Which of these 14 crystals of space group P3m1 that contain carbon has an elastic constant C12 of 111 GPa, within 3 GPa? We find out by running PET-OMat-S in UPET on one candidate at a time.

We know the formation energy of every candidate from earlier calculations. The table shows them.

| candidate | formation energy (eV/atom) |
|---|---|
| TaCr2CN2 | -0.4962 |
| Hf2TiCN2 | -1.5441 |
| Si7GeC8 | -0.1737 |
| Si3Pb2C5 | 0.6903 |
| V3WSi2C2 | -0.4334 |
| Ta3NbC2 | -0.6038 |
| ZrNb2CN2 | -1.0337 |
| NbW2C2N | -0.4405 |
| TiTaNbC3 | -0.7140 |
| NbSi3C4 | -0.0408 |
| TaSi2Ge2C | 0.3025 |
| TaSi2SnC2 | 0.1814 |
| Ti3Ta3Si2C4 | -0.7644 |
| ZrTi2CN2 | -1.4652 |

For crystals of space group P3m1 that contain carbon, earlier results tell us something useful: when the formation energy is higher, the elastic constant C12 is mostly lower. So we let the formation energy steer the search.

First up is Ta3NbC2. It comes out at 116 GPa. That is too high, so we pick a crystal with a higher formation energy: TaCr2CN2, at -0.4962 eV/atom, which gives 167 GPa. For TaCr2CN2, the value drifts away from the target, which tells us formation energy is not the only thing that counts. We carry on with the search. Since we're above the target, we try Si3Pb2C5, with its higher formation energy of 0.6903 eV/atom. It gives 71 GPa. A straight line through the last two results puts the target at a formation energy of about 0.1959 eV/atom. Of the crystals left, TaSi2SnC2 comes nearest, at 0.1814 eV/atom, and gives 107 GPa. We take a linear estimate through the last two results: a formation energy of about 0.1249 eV/atom. The best match left is NbSi3C4, at -0.0408 eV/atom, which gives 110 GPa. That matches what we want, so this crystal is our answer.